Which biaxial strain in the (100) plane gives Fe3Ni2 (C2/m) the wanted net spin moment per atom

Calculations with PBEsol in FLEUR serve to determine the biaxial strain in the (100) plane at which Fe3Ni2 (C2/m) reaches a net spin moment per atom of 1.755 μB, within 0.004 μB. Calculations can be carried out only at the following settings: -2.4, -1.2, 0, +1.2 and +2.4 %.

The first run, at 0 %, gives 1.742 μB. Too low so far. With only one run the direction is unknown, so −2.4 % is tried next and gives 1.691 μB. Wrong direction. At +2.4 %, on the other side, the result is 1.773 μB. Drawing a straight line through the last two results points to about +1.3 %. At +1.2 %, the nearest setting available, the result is 1.753 μB. The search is complete, since this value is within the tolerance.